## Finding the strain along [1-100] under uniaxial stress that gives SiGe (P3m1) a chosen band gap

This page records a search for the strain along [1-100] under uniaxial stress at which the band gap of SiGe (P3m1) comes to 0.35 eV, with a tolerance of 0.01 eV. All runs use PBE in GPAW. We can run calculations at -1.5, -1, -0.5 and 0 % and at no other settings.

Starting at 0 %, the result is 0.47 eV. The first setting tried sits at the edge of the range, and the result was too high. Only settings on one side are left to try. -1 % comes next and yields 0.35 eV. The result lies within the tolerance, which ends the search after two runs.